This record covers a search among 11 crystals of space group I4/mcm for a density of 5.7 g/cm³ within 0.1 g/cm³. The density of each candidate was calculated individually, using PBE in VASP 6.6.1. The candidates and their known mean atomic mass were as follows.

```
candidate  mean atomic mass (u)
TiC3                       21.0
P                          31.0
Al2H                       18.3
Mg2S                       26.9
SiP2                       30.0
TiBrF3                     37.0
Na2Nb                      46.3
KSiSe3                     60.8
BP2                        24.3
Ti5Si2S                    40.9
W2Si                      131.9
```

The candidates were ordered using a trend found in earlier results for crystals of space group I4/mcm: those with a higher mean atomic mass mostly had a higher density.

A first calculation for Na2Nb returned 2.6 g/cm³. Since the value fell short of the target, KSiSe3 was chosen for its higher mean atomic mass of 60.8 u. The result was 4.1 g/cm³. Too low. The next candidate, W2Si, had a higher mean atomic mass (131.9 u) and gave 14.9 g/cm³. Result: no crystal found. The rule used for the search, together with the results obtained, indicated a mean atomic mass between 60.8 u and 131.9 u. None of the candidates not yet tried lay within those limits. The closest was KSiSe3, at 4.1 g/cm³. In total, three runs were made.